The question here is which of 11 crystals that contain molybdenum has a mean nearest-neighbour distance of 2.402 Å, within 0.010 Å. The mean nearest-neighbour distance is calculated one candidate at a time with PBE+D3(BJ) in VASP.

The following table lists the candidates together with their known mean atomic mass.

| candidate | mean atomic mass (u) |
|---|---|
| WMoTeSe3 (Imm2) | 107.38 |
| WMoTeSe3 (Pmn2_1) | 107.38 |
| TaWMo2Te8 (Pm) | 131.46 |
| LiMo3Te6 (P-3m1) | 106.04 |
| NbMo2S6 (Cm) | 53.02 |
| HfMoS4 (P-6m2) | 67.11 |
| W3MoTe4S4 (P3m1) | 107.18 |
| TaMoSe4 (P-3m1) | 98.80 |
| VMoTeSe3 (P3m1) | 85.23 |
| NbWMoS6 (Cm) | 62.78 |
| Mo2Se3S (P-6m2) | 76.81 |

Since earlier results for crystals that contain molybdenum show that a higher mean atomic mass mostly goes with a larger mean nearest-neighbour distance, the mean atomic mass serves as a guide in this search.

The first candidate is HfMoS4, and its mean nearest-neighbour distance comes out as 2.474 Å. This is too high, so a crystal with a lower mean atomic mass is next: NbMo2S6, whose mean atomic mass is 53.02 u. It gives 2.407 Å. This crystal therefore meets the requirement, which completes the search.